### Searching crystals that contain silver for a given Fermi velocity

Here the search is over 9 crystals that contain silver for a Fermi velocity of 3.11 ×10⁵ m/s, allowing 0.40 ×10⁵ m/s. The calculations are done one at a time with LDA in CP2K. Here is the mean atomic mass of every candidate, which is already available.

| candidate | mean atomic mass (u) |
|---|---|
| GaAg3 (P-3m1) | 98 |
| AgS (C2/c) | 70 |
| Ti2Ag (I4/mmm) | 68 |
| ZnAg3 (C2/m) | 97 |
| MgAg (CsCl type) | 66 |
| ScAgO2 (P4/mmm) | 46 |
| TiAg (P4/nmm) | 78 |
| Al2CuAg (P4mm) | 56 |
| GaAgO2 (P4/mmm) | 52 |

To choose the next candidate, it helps that for crystals that contain silver a higher mean atomic mass has mostly gone with a higher Fermi velocity in earlier results.

The first candidate is GaAg3, with a Fermi velocity of 10.58 ×10⁵ m/s.

This is too high. Going to a lower mean atomic mass leads to Ti2Ag, at 68 u, which gives 3.38 ×10⁵ m/s.

With this result the crystal counts as a match for 3.11 ×10⁵ m/s, and no further candidates need to be checked.